Finding the biaxial strain in the (0001) plane that gives AlInCdO4 (R3m) a target density

We looked for the biaxial strain in the (0001) plane that brings the density of AlInCdO4 (R3m) to 6.071 g/cm³ (tolerance 0.010 g/cm³), calculating with PBEsol in VASP 6.6.1. Calculations can only be run at the following settings: -0.75, 0, +0.75 and +1.5 %.

The first run, at 0 %, gives 6.149 g/cm³. So far the result is too high, and stretching a crystal usually lowers its density. That points to +1.5 %, which gives 6.048 g/cm³. Between 0 % and +1.5 % the target must be crossed, so +0.75 % comes next. It gives 6.097 g/cm³. The search ends without a match. The results for +0.75 % and +1.5 %, which are neighbours, bracket 6.071 g/cm³, yet both fall outside the tolerance. +1.5 % comes closest with 6.048 g/cm³. Linear interpolation puts the target at about +1.15 %.